The task in this exercise is to find the biaxial strain in the (110) plane that brings the in-plane stress of AlAgTe2 (I-42d) to −1.0 GPa, to within 0.1 GPa, using MACE-MPA-0+D3(BJ) as implemented in MACE. Calculations are available only at the following settings: -1.6, -0.8, +0.8 and +1.6 %.

At +1.6 %, the first result is 1.1 GPa. Recall that more stretching needs more tensile stress. The value so far being too high, the next run takes +0.8 %, and the result is 0.5 GPa.

Moving further in the same direction, to −0.8 %, we obtain −0.5 GPa. The linear estimate from the last two runs is about −1.60 %. Taking the nearest setting, −1.6 %, we find −1.1 GPa. This is within the tolerance, so the search ends.